The target is an effective hole mass of 0.621 mₑ, within 0.090 mₑ. The candidates are 9 crystals that contain germanium. Each is calculated in turn with PBE in PySCF.

The table gives the band gap for each candidate. These values come from earlier calculations.

```
candidate     structure  band gap (eV)
HfPtGe     half-Heusler           1.12
BaMoGeO6           P312           1.64
Si7Ge5             P3m1           0.50
Si5Ge              Pmma           0.62
HfSi2GeO8         I-4m2           1.19
Si3Ge2             C2/m           0.57
ZrPtGe     half-Heusler           1.26
CaMoGeO6           P312           1.86
MoGePbO6           P312           0.65
```

Earlier results for crystals that contain germanium show a pattern. Those with a larger band gap mostly have a larger effective hole mass. This guides the choice. First candidate: Si5Ge, with an effective hole mass of 0.204 mₑ. The value falls short of the target. We pick a larger band gap. MoGePbO6 has 0.65 eV and yields 0.611 mₑ. That is the crystal we wanted. The search took two runs.